Which of 10 crystals that contain lead has a volume per atom of 30.546 Å³, to within 0.800 Å³, is determined by calculating one candidate after another with PET-OMat-S in UPET 0.3.1. Known values of the mean atomic mass are collected for every candidate in the table below.

```
candidate,mean atomic mass (u)
MnPb (P2_13),131
SrLi4Pb3N4 (I-42m),66
CoWPb2O6 (Fm-3m),75
Ca2Pb (antifluorite),96
Na2Li4HgPb (P4/mmm),60
Na9Pb4 (Cmcm),80
Ge6SnPbTe8 (Cm),111
HgPb5TeSe5 (P3m1),147
HfPb (CsCl type),193
Si3Ge2PbC2 (Pm),58
```

Among crystals that contain lead, earlier results indicate that the volume per atom is mostly larger where the mean atomic mass is higher. This trend was used in selecting candidates.

The calculation for Na2Li4HgPb, chosen as the first candidate, gives 21.337 Å³. With the result below the target, Ge6SnPbTe8 is selected next for its higher mean atomic mass of 111 u. This yields 29.995 Å³. As this value lies within the tolerance of the target, the search among the crystals was concluded with this candidate.